We calculate the density of ZrTi2GeO8 (Cm) with PBEsol in VASP 6.6.1 at several values of the pressure until it equals 4.560 g/cm³ within 0.010 g/cm³. The available settings are 0, 2.5, 5 and 10 GPa, and no others.

Start at 0 GPa, which gives 4.507 g/cm³. Because pressure raises the density, a value that is too low calls for 5 GPa. Result: 4.624 g/cm³. Drawing a straight line through the last two results gives roughly 2.3 GPa. The closest setting, 2.5 GPa, yields 4.566 g/cm³. This lies within the tolerance. Done after three runs.